## Locating a prescribed mean nearest-neighbour distance among crystals of space group P-6m2

Among 15 crystals of space group P-6m2, a crystal is sought whose mean nearest-neighbour distance lies within 0.020 Å of 1.701 Å. The mean nearest-neighbour distance is obtained candidate by candidate from PET-OMat-S calculations in UPET.

The known values of mean atomic mass for the candidates are collected in the table below.

<table>
<tr><th>candidate</th><th>mean atomic mass (u)</th></tr>
<tr><td>Mg4As2Te</td><td>53.52</td></tr>
<tr><td>KZnCO3F</td><td>26.21</td></tr>
<tr><td>InCu4Bi</td><td>96.33</td></tr>
<tr><td>KAgMo2C2</td><td>60.48</td></tr>
<tr><td>Al2NiCu</td><td>44.05</td></tr>
<tr><td>ZrWSi2</td><td>82.81</td></tr>
<tr><td>Y2MnFeO6</td><td>38.46</td></tr>
<tr><td>W3MoN4</td><td>87.94</td></tr>
<tr><td>HfNbC2</td><td>73.85</td></tr>
<tr><td>Nb5C2N3</td><td>53.06</td></tr>
<tr><td>Hf2Mo2CN3</td><td>75.36</td></tr>
<tr><td>Hf4AlGeC2</td><td>104.70</td></tr>
<tr><td>TiMoN2</td><td>42.96</td></tr>
<tr><td>LiCo6P4</td><td>44.04</td></tr>
<tr><td>SrInP</td><td>77.80</td></tr>
</table>

Within crystals of space group P-6m2, earlier results suggest that the mean nearest-neighbour distance is mostly larger where the mean atomic mass is higher. The candidates are chosen with this in mind.

The first candidate is TiMoN2, whose mean nearest-neighbour distance comes out as 2.155 Å. As the value is too high, the search moved to a lower mean atomic mass, taking KZnCO3F (26.21 u). The outcome was 1.707 Å. The result matches the target of 1.701 Å, so this is the crystal that was looked for.